The aim is to find the number of layers that brings the minimum direct gap of WSe2 (P6_3/mmc) to 1.535 eV, to within 0.004 eV. Each run is a calculation with rev-vdW-DF2 in Quantum ESPRESSO. Calculations are available only at 1, 2, 3 and 5 layers.

The first run, at 1 layer, gives 1.622 eV.

At the first setting, which lies at the edge of the range, the value was too high. The search continues on the only side left, with 2 layers, and the result is 1.573 eV.

The direction was right, but the step was too short. A run at 3 layers, further along, gives 1.551 eV.

The value came closer but not close enough, so the search continues further, at 5 layers. It gives 1.537 eV.

That is close enough to the target of 1.535 eV, and the search stops here.